**Target volume per atom of Fe2Co3Pt3 (P-4m2): search over strain along [001] under uniaxial stress**

At which strain along [001] under uniaxial stress does the volume per atom of Fe2Co3Pt3 (P-4m2) reach 13.237 Å³, within 0.009 Å³? Calculations with MACE-MPA-0 in MACE answer this. The settings open to calculation are -2.4, -1.2, 0, +1.2 and +2.4 %, and no others.

The first run, at 0 %, gives 13.273 Å³. The current value is too high. It is known that stretching a crystal usually gives it more volume. The next setting is therefore −2.4 %, giving 13.194 Å³. A linear estimate through the last two results gives about −1.1 %. Nearest available is −1.2 %: 13.231 Å³. That is close enough to the target, so the search stops here.